Finding the isotropic strain at which Sb2Te3 (tetradymite) reaches a set pressure

Problem: at which isotropic strain does the pressure of Sb2Te3 (tetradymite) reach 1.8 GPa, within 0.3 GPa? Calculations with PBE+D3(BJ) in the unnamed plane-wave code answer this. Runs can be done only at -4.25, -1.98, -1.77 and -1.37 %.

A first calculation at -4.25 % yields 7.9 GPa.

So far the result is too high, and compressing the lattice raises the pressure. This points to -1.77 % as the next setting. It gives 2.6 GPa.

From the last two runs, a linear estimate gives about -1.40 %. Of the settings available, -1.37 % is nearest: 1.9 GPa.

Since this lies within the tolerance of the target value, no further runs are needed.